## Setting the density of states near the Fermi level of Pt (fcc) through the pressure

At what pressure does Pt (fcc) reach a density of states near the Fermi level of 1.554 states/eV per atom, to within 0.004 states/eV per atom? I run SCAN calculations in GPAW 26.7.0 to answer that. The available runs cover 0, 3, 6 and 12 GPa, with nothing in between.

The first result, at 0 GPa, is 1.599 states/eV per atom.

The first run was made at an extreme of the available settings, and the value obtained was too high. Only the settings on one side therefore remain, and 6 GPa is taken next. It gives 1.553 states/eV per atom.

This lies within the tolerance, so I stop the search.